# Thickness of a hydrogen-capped film with (110) faces as a means of setting the band gap of SiGe (zinc blende)

The aim is to find the thickness of a hydrogen-capped film with (110) faces at which SiGe (zinc blende) has a band gap of 1.779 eV, to within 0.050 eV. Calculations were carried out with r2SCAN in GPAW. All calculations start from structures relaxed with PBE. Runs can be carried out at 4, 6, 7.9 and 9.9 Å and at no other settings.

At 4 Å, the initial calculation yields 2.421 eV. With the first run at the outermost setting and its value too high, only settings on the opposite side are left to consider. The next run, at 7.9 Å, gives 1.500 eV. The target lies between the results at 4 Å and 7.9 Å, so the next run is at 6 Å, which gives 1.788 eV. The tolerance is satisfied with this run, which concludes the search after three runs.